# Finding the biaxial strain in the (110) plane at which CaO (rock salt) reaches a target mean nearest-neighbour distance

The mean nearest-neighbour distance of CaO (rock salt) should come to 2.37 Å, within 0.01 Å. Calculations in the unnamed code with r2SCAN show at which biaxial strain in the (110) plane this happens. Runs are possible only at -3.6, -2.4, -1.2 and 0 %.

The first run, at 0 %, gives 2.40 Å. The value so far is too high. Since stretching a crystal usually moves its atoms apart, the next run uses -2.4 %. It gives 2.34 Å. A straight line through the last two runs reaches the target near -1.2 %. The nearest available setting is -1.2 %, which gives 2.37 Å. With 2.37 Å at -1.2 %, the search ends after three runs.

The table below lists all runs in the order in which they were made.

| strain (%) | mean nearest-neighbour distance (Å) |
|---|---|
| 0 | 2.40 |
| -2.4 | 2.34 |
| -1.2 | 2.37 |